It is asked at which share of Ni replaced by Pt the lattice parameter c of LaNi5 (P6/mmm) reaches 4.05 Å, within 0.02 Å. The question is answered by calculations with PBE in VASP 6.6.1. The settings open to calculation are restricted to 0, 20, 60, 80 and 100 %.

A first calculation is made at 100 %, giving 4.44 Å. The first run was made at the outermost setting available, and the value it gave lies above the target. Only settings on one side therefore remain, and the next run is made at 80 %, which gives 4.36 Å. From a straight line through the two most recent results, the target is expected at about 2 %. At 0 %, the closest setting available, 3.98 Å is obtained. A straight line drawn through the last two points meets the target at about 15 %. The next run is carried out at the nearest available setting, 20 %, with the result 4.05 Å. Since this falls within the tolerance, the search is complete, four runs having been made.

All runs described in the preceding paragraphs are collected in the following table, in the order in which they were performed.

| share replaced (%) | c (Å) |
|---|---|
| 100 | 4.44 |
| 80 | 4.36 |
| 0 | 3.98 |
| 20 | 4.05 |